For ZrTiO4 (Cmmm), the aim is to locate the biaxial strain in the (100) plane at which the strain normal to the plane equals 0.329 % within 0.080 %. The runs below were done with LDA in CP2K. For this question the available runs cover -1.6, -0.8, +0.8 and +1.6 % only.

The search begins at -1.6 %, where the result is 0.768 %. Given that a crystal that is stretched in a plane usually gets thinner across it, a result that is too high calls for a move toward +0.8 %. The run there gives -0.384 %.

By a linear estimate from the last two runs, the target should lie near -0.69 %. Using the closest available setting, -0.8 %, gives 0.384 %. This meets the target of 0.329 % within the tolerance, and the search is complete.